We determine the biaxial strain in the (001) plane at which the in-plane stress of ZrTi7N4 (Cm) reaches -6.752 GPa to within 0.600 GPa, using PET-OMat-S calculations in UPET. Runs are available exclusively at -2, -1, +1 and +2 %, and no intermediate settings were examined.

Starting at +1 %, we obtain 2.806 GPa. The present value is too high. Because more stretching needs more tensile stress, the appropriate next setting is -1 %, and this yields -2.998 GPa. A linear estimate based on the last two runs places the target near -2.3 %. The closest setting available is -2 %, which yields -6.550 GPa. This value meets the target within the tolerance, and no further calculations are required.